Calculations with PBEsol in VASP are performed on one candidate at a time to find which of 12 films with (11-20) faces that contain nickel has a work function of 4.77 eV, within 0.02 eV.

Values of the mean nearest-neighbour distance are available from earlier calculations for all candidates and are collected in the table below.

| candidate | crystal structure | film | mean nearest-neighbour distance (Å) |
|---|---|---|---|
| CoNiO2(11-20) | R-3m | 4.2 Å | 1.781 |
| Al3NiPt(11-20) | P3m1 | 8.2 Å | 2.450 |
| AlCoNi(11-20) | P3m1 | 5.2 Å | 2.360 |
| InNiAg(11-20) | P3m1 | 8.9 Å | 2.631 |
| CoNiCu(11-20) | P3m1 | 3.7 Å | 2.336 |
| Al2NiCuPt(11-20) | P3m1 | 6.1 Å | 2.431 |
| Al2GaNi2(11-20) | P3m1 | 8.0 Å | 2.390 |
| Al6Ni(11-20) | R-3m | 5.6 Å | 2.596 |
| Ni2Ge(11-20) | P6_3/mmc | 7.9 Å | 2.350 |
| Mg2ZnNiSn2(11-20) | R3m | 6.5 Å | 2.598 |
| NiBi(11-20) | NiAs type | 8.2 Å | 2.592 |
| Hf2NiPtSn2(11-20) | R3m | 6.6 Å | 2.591 |

Among films with (11-20) faces that contain nickel, a larger mean nearest-neighbour distance has been found in earlier results to go mostly with a smaller work function, and the selection was guided accordingly.

The first crystal examined is Ni2Ge(11-20), and its work function is 4.99 eV.

The value is too high, and Hf2NiPtSn2(11-20), having a larger mean nearest-neighbour distance of 2.591 Å, is therefore examined. It gives 4.46 eV.

A straight line through the last two results places the target at a mean nearest-neighbour distance of about 2.450 Å. Of the remaining candidates, Al3NiPt(11-20) comes nearest (2.450 Å) and gives 4.76 eV.

This crystal is therefore the one that was sought, and the search was concluded after three runs.